This search looks for the pressure that gives YB6 (Pm-3m) a change in volume per atom of -4.0 %, within 0.2 %. Each run is a calculation with PBEsol in GPAW 26.7.0. The calculations could be run only at 2.5, 5, 7.5 and 10 GPa.

We start at 2.5 GPa. The result is -1.4 %.

The first run sat at one end of the range of settings, and its result came out too high. That leaves settings on one side only. The next run, at 5 GPa, gives -2.6 %.

By a linear estimate, the target lies near 7.9 GPa. The next run uses the closest setting, 7.5 GPa. It returns -3.9 %.

This result is close enough to the target of -4.0 %. The search is over after three runs.